# Strain along [100] under uniaxial stress as a control parameter for the density of Si2GeSn (Cm)

The strain along [100] under uniaxial stress at which the density of Si2GeSn (Cm) equals 4.44 g/cm³ within 0.01 g/cm³ is sought. Calculations are carried out with LDA in GPAW 26.7.0. No setting other than -3.6, -2.4, -1.2 and 0 % can be used in a run.

A first calculation at 0 % yields 4.39 g/cm³.

The value obtained so far is too low. Since stretching a crystal usually lowers its density, the next run is made with -2.4 %, which gives 4.44 g/cm³.

The search therefore ends, the target of 4.44 g/cm³ having been reached within the tolerance after two runs.